Which of 12 crystals of two elements has a density of 9.67 g/cm³ within 0.30 g/cm³? Density is calculated one candidate at a time with LDA+SOC in VASP.

Mean atomic mass, already known, for each candidate:

| candidate | mean atomic mass (u) |
|---|---|
| YHg (CsCl type) | 144.75 |
| PtSe2 (CdI2 type) | 117.67 |
| CsCl (CsCl type) | 84.18 |
| Ta2S (P4/mmm) | 131.32 |
| GaSb (Immm) | 95.74 |
| TlS (rock salt) | 118.22 |
| HfGe (CsCl type) | 125.56 |
| PtRh (rock salt) | 149.00 |
| AgCl (rock salt) | 71.66 |
| BaPb (rock salt) | 172.26 |
| KI (rock salt) | 83.00 |
| NaI (rock salt) | 74.95 |

The search is guided by earlier results for crystals of two elements: where the mean atomic mass is higher, the density is mostly higher as well.

NaI first. Its density comes out as 4.05 g/cm³. Since the target is undershot, the next candidate is HfGe, whose mean atomic mass is higher at 125.56 u, and it returns 11.89 g/cm³. Linear estimate: mean atomic mass of about 111.23 u. Closest remaining candidate PtSe2 (117.67 u) gives 9.64 g/cm³. Close enough to 9.67 g/cm³, so this is the crystal sought.